To settle which thickness of a film with (10-10) faces yields an ionisation energy of 4.881 eV for InAs (wurtzite), within 0.009 eV, a series of PBEsol calculations was run in VASP. Runs are available at 3.7, 7.4, 11.2 and 14.9 Å and at no other settings.

Starting at 7.4 Å, the calculation returns 4.930 eV. This result is above the target, and one run alone cannot show which way the setting should move, so the next run is made at 11.2 Å, giving 4.884 eV. That falls inside the tolerance, which brings the search to a close.